The objective is a band gap of 3.83 eV for Sr2Cl2O (Cmmm), to within 0.01 eV, by adjusting the pressure. Each run is an r2SCAN calculation in VASP. Only the following settings can be evaluated: 0, 1.5, 3 and 6 GPa.

An initial run is made at 0 GPa and gives 3.88 eV. The opening run was placed at the end of the range and returned a value above the target. This leaves candidate settings on one side only. The run at 3 GPa follows and yields 3.78 eV. A linear estimate from the last two runs places the target near 1.5 GPa. The run is therefore made at 1.5 GPa, the closest available setting, and gives 3.83 eV. This is within the tolerance of the target, and the search ends.